We want the band gap of Ga3In2As2P3 (Cm) at 0.51 eV, within 0.01 eV. Calculations with PBE in Quantum ESPRESSO 7.5 tell us which biaxial strain in the (100) plane achieves this. The answer has to come from a fixed set of settings, because runs are possible only at -2.25, -1.5, -0.75 and 0 %.

At -1.5 %, our first run yields 0.54 eV. Too high. With only one run we lack a direction, so we calculate at 0 % and find 0.46 eV. The last two runs, joined by a straight line, put the target at about -0.94 %. We take -0.75 % as the nearest setting and find 0.50 eV. We are now within the tolerance, so no further run is needed. The search takes three runs in total.